### Finding the biaxial strain in the (0001) plane that gives CdBr2 (R-3m) a desired band gap

At which biaxial strain in the (0001) plane does the band gap of CdBr2 (R-3m) come to 2.44 eV, within a tolerance of 0.02 eV? To answer this, a series of PBEsol+D3(BJ) calculations was run in GPAW. The crystal structures used in these calculations had previously been relaxed with rev-vdW-DF2. Calculations are available only at -1.2, 0, +1.2 and +2.4 %, so the answer can be given only in terms of these settings.

The first run, at +1.2 %, gives 2.49 eV.

The value lies above the target, but one run alone cannot show which way to go, and a second run at +2.4 % therefore follows. It gives 2.41 eV.

At this point the search stops without success. The results for +1.2 % and +2.4 % enclose the target of 2.44 eV, yet these neighbouring settings both miss the tolerance. Of the two, +2.4 % comes closest with 2.41 eV, and a linear estimate between them puts the target at approximately +2.0 %.